Which of 14 crystals that contain tellurium has a density of 3.7 g/cm³, within 0.3 g/cm³? We calculate the density one candidate at a time with PBE in VASP.

The known mean atomic mass of all candidates is listed in the following table.

```
candidate,structure,mean atomic mass (u)
Na2TeC2,P-3m1,40
Ge3Te2O,P4/nmm,82
Be3TeSe2,P1,52
SiTe,P-1,78
OsTe,rock salt,159
MoTe2,CdI2 type,117
Sn2TeS,P-6m2,99
Ti2TeS,P6_3/mmc,64
TiW3Te,Pm-3m,145
Sn2As2Te,P6/mmm,103
Mg2TeS,R3m,52
ZrTiTe,P4/nmm,89
Ge3Te2S,P6/mmm,84
TiIn2Te3,P6mm,110
```

In earlier results for crystals that contain tellurium, the mean atomic mass and the density mostly rose together, with a higher mean atomic mass matching a higher density. This informs which candidate comes next. The calculation for Be3TeSe2, the first candidate, yields a density of 4.5 g/cm³. This is too high, so the next candidate has a lower mean atomic mass: Na2TeC2, with 40 u. It gives 3.6 g/cm³. This is within the tolerance, so this crystal is the one sought.